Screening crystals of three elements for a specified minimum direct gap

This section searches 10 crystals of three elements for a minimum direct gap of 1.27 eV, with a tolerance of 0.09 eV. We compute the minimum direct gap of one candidate after another with mBJ in VASP. All structures enter these calculations after a prior relaxation with PBE+D3(BJ). The following table lists the mean atomic mass of each candidate, which is known beforehand.

| candidate | mean atomic mass (u) |
|---|---|
| AlHO2 (Cmc2_1) | 15 |
| WMoS4 (P-6m2) | 68 |
| HfTiI8 (P2) | 124 |
| In2TeSe (R3m) | 109 |
| ScAuCl4 (C2/m) | 64 |
| MgSnO3 (P4mm) | 38 |
| W3MoTe8 (Pmm2) | 139 |
| CdPbO2 (P2_1/m) | 88 |
| SiPbI6 (C2) | 125 |
| Sn2Se3S (P3m1) | 84 |

The choice of the next candidate follows a trend seen in earlier results for crystals of three elements: a higher mean atomic mass mostly comes with a smaller minimum direct gap.

We take W3MoTe8 first and obtain a minimum direct gap of 0.80 eV.

The value lies below the target. We therefore choose SiPbI6, with a lower mean atomic mass of 125 u, and obtain 1.29 eV.

This crystal matches the target 1.27 eV and ends the search after two runs.